## Determination of the strain along [110] under uniaxial stress that gives MgIn2 (I4/mmm) a prescribed mean nearest-neighbour distance

The mean nearest-neighbour distance of MgIn2 (I4/mmm) depends on the strain along [110] under uniaxial stress. The setting at which it reaches 3.143 Å, within 0.003 Å, is located here by calculations with MACE-MPA-0 in MACE. Only the settings 0, +1.5, +3 and +4.5 % are accessible to calculation.

At 0 %, the starting point, the result is 3.192 Å. The search began at a setting at the edge of the range, where the value proved too high. This leaves settings on a single side, of which +3 % comes next. Its result is 3.157 Å. A linear estimate from the last two results places the target near +4.2 %. The run is therefore made at +4.5 %, the closest setting available, and yields 3.142 Å. The result is thus close enough to the target, and the search is complete after three runs.